This page tracks a search: what share of S replaced by Se brings the band gap of ZrS2 (CdI2 type) to 0.65 eV, to within 0.02 eV? The calculations use PBE+D3(BJ) in the unnamed code. We pick the answer from 0, 25, 50 and 75 %, because those are the only settings we can run.

The first run, at 25 %, gives 0.50 eV. The result falls short, and a single run does not tell us which way to move. A run at 0 % gives 0.66 eV. This lies within the tolerance, so the search stops here after two runs.